Finding the biaxial strain in the (100) plane that gives CoNi2RuSi8 (P4mm) a chosen volume per atom

The aim was to find the biaxial strain in the (100) plane that brings the volume per atom of CoNi2RuSi8 (P4mm) to 12.67 Å³, within 0.03 Å³. I calculated it with PBEsol in VASP 6.6.1. The answer has to come from runs at -4.5, -3, -1.5 and 0 %, as I cannot run at any other setting.

The first run, at 0 %, gives 13.26 Å³. The current value is too high. From physics, stretching a crystal usually gives it more volume. The next setting is therefore -3 %, and there the value is 12.85 Å³.

Taking the last two runs and joining them by a straight line gives about -4.3 % for the target. Running -4.5 %, the closest available, gives 12.65 Å³. I accepted this value, since it lies within the tolerance, and made no further runs.